This search goes through 9 crystals that contain oxygen, calculating one shear modulus at a time with MACE-MPA-0+D3(BJ) in MACE, until one comes within 2.00 GPa of 60.35 GPa.

From earlier calculations, the candidates have the following values of formation energy.

| candidate | formation energy (eV/atom) |
|---|---|
| KBH8O7 (P-1) | −1.4322 |
| CsLiNb2O6 (R3) | −2.5825 |
| LaTaSn2O6 (C2/m) | −2.5175 |
| SrCaHf2O6 (P4/mmm) | −3.5492 |
| ScAlO3 (Cm) | −3.3818 |
| YGaO3 (P3m1) | −2.7514 |
| InCuO2 (R-3m) | −1.2700 |
| CdO (wurtzite) | −1.1485 |
| NbAlSi2O8 (I-4m2) | −2.8289 |

Among crystals that contain oxygen, earlier results suggest that the shear modulus is mostly lower when the formation energy is higher. The search makes use of this trend.

First, we calculate CsLiNb2O6. The result is 21.01 GPa.

That is too low. Moving to a lower formation energy, we take SrCaHf2O6, whose formation energy is −3.5492 eV/atom. Its result is 90.63 GPa.

From a linear estimate, a formation energy of about −3.1288 eV/atom should hit the target. Of the remaining crystals, ScAlO3 is closest at −3.3818 eV/atom, and its result is 77.64 GPa.

Too high. The next choice is NbAlSi2O8, with a higher formation energy of −2.8289 eV/atom, and it yields 33.07 GPa.

The search ends without finding the crystal. As the rule guiding the search and the results so far suggest, its formation energy should be between −3.3818 eV/atom and −2.8289 eV/atom. No candidate that has not yet been tried lies in this interval. Of the crystals computed, ScAlO3 gave the closest value, 77.64 GPa.